We search 13 crystals that contain carbon for a density of 7.7 g/cm³, within 0.3 g/cm³, calculating one candidate at a time with rev-vdW-DF2 in CP2K 2026.2.

We already know the mean atomic mass of every candidate, so we list it here:

```
candidate    structure  mean atomic mass (u)
Hf2AlC        P6_3/mmc                    99
SiSnPbC            R3m                    92
Hf3Ti3Al2C4      P-3m1                    65
ZrHf4C4N          Imm2                    87
GePb5C4            R3m                   116
YRe2SiC           Cmcm                   100
Ti2GeC        P6_3/mmc                    45
GePb6C5           P3m1                   115
Si5GeC4            I-4                    26
Zr2Si4GeC5        P3m1                    36
Sc3PbC           Pm-3m                    71
AuCSN              R3m                    64
Lu3TlC           Pm-3m                   148
```

If we look at earlier results for crystals that contain carbon, a higher mean atomic mass mostly comes with a higher density. We choose the next candidate with that in mind.

First up is GePb5C4. It comes out at 8.6 g/cm³.

The result is above the target, so we go for a lower mean atomic mass. With YRe2SiC, at 100 u, we get 10.7 g/cm³.

That goes against the rule of thumb: YRe2SiC takes us away from the target. Clearly mean atomic mass isn't the whole story, so we continue. Since we're above the target, we try Hf3Ti3Al2C4, with its lower mean atomic mass of 65 u. It gives 7.7 g/cm³.

That matches what we want, so this crystal is our answer.